Finding the pressure at which MnAl2CoPt4 (R-3m) reaches a chosen maximum atomic spin moment

The aim here is to find the pressure at which the maximum atomic spin moment of MnAl2CoPt4 (R-3m) reaches 3.60 μB, within 0.01 μB. This is done with calculations using PBEsol in VASP 6.6.1. It should be kept in mind that runs are possible only at 0, 5, 10 and 15 GPa.

The value at 5 GPa, the first setting tried, is 3.64 μB. Because the result is too high and the direction is not yet known, a second run is made at 0 GPa. This gives 3.68 μB.

From the last two runs, a straight line would reach the target near 10.0 GPa. Since the nearest available setting is 10 GPa, the next run uses it and gives 3.60 μB. With this value inside the tolerance, the search is finished.